### The density of crystals that contain germanium and a search for a set value

The task is to find which of 11 crystals that contain germanium has a density of 4.92 g/cm³, to within 0.30 g/cm³. We work through the candidates one by one. The calculations use r2SCAN in the unnamed plane-wave code.

The mean atomic mass of each candidate is already known. It is listed below.

```
candidate,mean atomic mass (u)
Si3Ge (Cu3Au type),39
WGe (rock salt),128
BeGeSb2 (P-4m2),81
Y3Ge (Cu3Au type),85
Rh2Ge (Pnma),93
SiGe5 (P3m1),65
GeS (Pnma),52
Ge3S (Cu3Au type),62
CaHg2Ge2 (I4/mmm),117
FeGe (P6/mmm),64
CdGeAs2 (P-4m2),84
```

The choice was guided by earlier results for crystals that contain germanium. In that group, those with a higher mean atomic mass mostly have a higher density. Our first candidate is CdGeAs2, with a calculated density of 5.47 g/cm³. This is too high. So we pick a crystal with a lower mean atomic mass: BeGeSb2, with 81 u. It gives 5.31 g/cm³. The value is too high, so the next crystal needs a lower mean atomic mass. We try SiGe5 (65 u) and get 4.86 g/cm³. It meets the target within the tolerance. The search needed three runs to find this crystal.